### Finding the pressure that gives Ti2PN (P4/mmm) a target change in volume per atom

Here we search for the pressure that brings the change in volume per atom of Ti2PN (P4/mmm) to -3.108 % within 0.200 %, using PBE in VASP 6.6.1. Our choice is restricted to 3, 6, 9 and 12 GPa, because these are the only settings at which a run can be done.

At 12 GPa, the starting point, the result is -5.938 %.

With the first run at one end of the range giving too low a value, the search can only continue toward the other end. The next step is 9 GPa, which yields -4.612 %.

A linear estimate from the last two runs puts the target near 5.6 GPa. We run at 6 GPa, the closest available setting, and get -3.190 %.

That is within the tolerance, and the search ends here.